This search covers 10 crystals that contain osmium. The goal is an elastic constant C13 of 239 GPa, within 4 GPa. Each candidate is calculated in turn with PBEsol in VASP.

Previously calculated values of the formation energy are shown below. Each row is one candidate.

| candidate | formation energy (eV/atom) |
|---|---|
| OsB2 (P6_3/mmc) | -0.23 |
| TiOs (CsCl type) | -0.72 |
| LuOs2Si2 (I4/mmm) | -0.70 |
| LaOs2Si2 (I4/mmm) | -0.71 |
| LiOsO3 (R3c) | -1.41 |
| NiPt2Os (P4/mmm) | 0.16 |
| ScOs2 (P6_3/mmc) | -0.37 |
| ZrOs (CsCl type) | -0.55 |
| OsO2 (rutile) | -0.97 |
| ZrOs2 (P6_3/mmc) | -0.39 |

Earlier results for crystals that contain osmium show a trend. Those with a higher formation energy mostly have a higher elastic constant C13. This trend guides the choice of candidates.

1. Candidate one is LaOs2Si2. Its calculated elastic constant C13 is 106 GPa.
2. This is too low. So a crystal with a higher formation energy is next: NiPt2Os, with 0.16 eV/atom. It gives 236 GPa.

This crystal is the one that was searched for.